The question for GaInAsP (Pmm2) is at which strain along [010] under uniaxial stress its density reaches 5.005 g/cm³, within 0.004 g/cm³. We answer it with SevenNet-l3i5+D3(BJ) calculations in SevenNet 0.13.0. We cannot choose the setting freely, because runs are possible only at -1.2, 0, +1.2 and +2.4 %.

At -1.2 %, the starting point, the result is 5.033 g/cm³. Our current result is too high. We know from physics that stretching a crystal usually lowers its density. This points to +1.2 % as the next setting, and the calculation gives 4.977 g/cm³. From a straight line through the two latest points, the target should lie near 0.0 %. The closest setting available, 0 %, yields 5.004 g/cm³. With this value inside the tolerance, the search is complete after three runs.